Which of 12 crystals that contain oxygen has a shear modulus of 65.44 GPa, within 5.00 GPa? The shear modulus is calculated for one candidate at a time with LDA in SIESTA 5.4.2. Earlier calculations provide these values of the formation energy:

```
candidate,formation energy (eV/atom)
LiTaNbAgO6 (R3),-2.660
ReMoO6 (P4/mmm),-2.179
IrO2 (rutile),-1.272
LiCu3O2 (R-3m),-0.902
SiSn6O8 (F-43m),-1.843
AgPO3 (R-3),-1.751
SrZrO3 (cubic perovskite),-3.826
GeSb2O6 (P-31m),-1.432
SrGeO3 (cubic perovskite),-2.658
InAgO (P4/mmm),-0.389
SnO2 (P4_2/mnm),-1.914
MgBe3O4 (Pm),-2.937
```

For crystals that contain oxygen, the shear modulus mostly falls as the formation energy rises. Earlier results show this. The choice of the next candidate follows it. Starting with MgBe3O4 gives 89.93 GPa. This is too high. A crystal with a higher formation energy is next: LiTaNbAgO6, with -2.660 eV/atom. It gives 65.99 GPa. This crystal is the match. The search took two runs.